Matching a required longitudinal speed of sound among crystals of the Cu3Au type

Among 11 crystals of the Cu3Au type, one with a longitudinal speed of sound of 5.23 km/s, within 0.10 km/s, is sought. Calculations use r2SCAN+rVV10 in VASP 6.6.1, one candidate per run.

The table lists the volume per atom of every candidate, taken from earlier calculations.

```
candidate  volume per atom (Å³)
HgPd3                    16.019
Ni3Ge                    10.943
HfRh3                    14.890
Ru3W                     14.061
ZrNi3                    12.745
ScGa3                    16.709
HfIr3                    15.234
HfAg3                    18.290
ScPt3                    15.670
ScPd3                    15.596
TiNi3                    11.333
```

Earlier results for crystals of the Cu3Au type mostly pair a larger volume per atom with a lower longitudinal speed of sound. The next candidate is chosen on that basis.

The search starts with ScPt3: longitudinal speed of sound is 4.69 km/s.

To raise the value, Ru3W (volume per atom 14.061 Å³, so smaller) is tried: 6.41 km/s.

The last two results, joined by a straight line, point to a volume per atom of about 15.165 Å³. Next is HfIr3 (15.234 Å³): 5.14 km/s.

That meets the target within the tolerance. This crystal is the one sought, and the search ends here.